Screening crystals that contain indium for a target band gap

Which of 9 crystals that contain indium has a band gap of 0.813 eV, to within 0.040 eV? We calculate the band gap with LDA in SIESTA 5.4.2, one candidate at a time.

We start from values of mean nearest-neighbour distance that were already calculated for every candidate:

| candidate | mean nearest-neighbour distance (Å) |
|---|---|
| Ga3InSbAs3 (Cm) | 2.49 |
| AlGa2In2As5 (P1) | 2.48 |
| AlInSbP (P3m1) | 2.51 |
| Ga4In2AsP5 (Cm) | 2.38 |
| GaInAg2Te4 (I-4) | 2.67 |
| ScInSe3 (P6_3/mmc) | 2.62 |
| YSc2InN4 (C2/m) | 2.26 |
| Ga2InAs3 (P3m1) | 2.47 |
| GaInO3 (R32) | 2.02 |

Among crystals that contain indium, a larger mean nearest-neighbour distance has mostly gone together with a smaller band gap in earlier results, and this guides our choice. The search opens with Ga2InAs3. Its band gap is 0.000 eV. Since we are below the target, we choose a crystal with a smaller mean nearest-neighbour distance. YSc2InN4, at 2.26 Å, gives 0.808 eV. The search is finished, since this crystal comes close enough to 0.813 eV. It took two runs.